Tuning the density of SrTe (rock salt) by adjusting the pressure

Our target is a density of 5.21 g/cm³ for SrTe (rock salt), within 0.01 g/cm³, and the setting to vary is the pressure. Each run is a PBEsol calculation in ABINIT. The choice is limited, as the calculations can be carried out only at 0, 0.5, 1 and 2 GPa.

Starting at 0 GPa, we obtain 4.96 g/cm³. Because pressure raises the density, a value that is too low points towards 1 GPa. Running that setting yields 5.09 g/cm³. A straight line through the last two runs reaches the target at about 1.92 GPa. The nearest available setting is 2 GPa, which gives 5.21 g/cm³. That lies within the tolerance, and no further runs are needed.